Calculations with PBEsol in VASP 6.6.1 show at which biaxial strain in the (0001) plane the density of GaBAsP (R3m) comes to 4.52 g/cm³, within 0.01 g/cm³. We can compute results at -1.2, 0, +1.2 and +2.4 %, and at no other setting.

A first run at 0 % gives 4.61 g/cm³. The current result is too high. Because stretching a crystal usually lowers its density, the search turned to +2.4 %, which gave 4.44 g/cm³. The last two runs define a straight line. It meets the target near +1.3 %. The nearest setting we can use is +1.2 %, which gives 4.52 g/cm³. The target of 4.52 g/cm³ is reached at +1.2 %, with 4.52 g/cm³.